## TiSi2O6 (C222): strain normal to the plane as a function of biaxial strain in the (001) plane

This entry seeks the biaxial strain in the (001) plane at which TiSi2O6 (C222) has a strain normal to the plane of −2.613 %. A deviation of 0.200 % is accepted. The runs use PBEsol in CP2K 2026.2. Runs are available only at the following settings: -2, -1, +1 and +2 %.

At −1 % the result is 1.224 %. The result up to now is too high. The relevant fact is that a crystal that is stretched in a plane usually gets thinner across it. This points toward +1 %. At +1 % the value is −1.243 %. Drawing a straight line through the last two results gives about +2.1 %. The closest setting available is +2 %. It yields −2.523 %. The tolerance is met. The search is complete after three runs.